Finding the pressure at which Al2CoNi (P4/mmm) reaches a target change in volume per atom

At what pressure does Al2CoNi (P4/mmm) reach a change in volume per atom of −3.625 %, within 0.200 %? Calculations with LDA in the unnamed plane-wave code can answer that, as follows. Of all the settings one might want, only 4, 8, 12 and 16 GPa can actually be computed.

I started at 12 GPa, which gives −5.291 %. This is too low. One run does not show which direction to move in, so the second run is at 16 GPa, giving −6.775 %.

Fitting a straight line to the last two runs gives roughly 7.5 GPa. Taking the nearest available setting, 8 GPa, the result is −3.675 %. That falls within the tolerance around the target, which ends the search.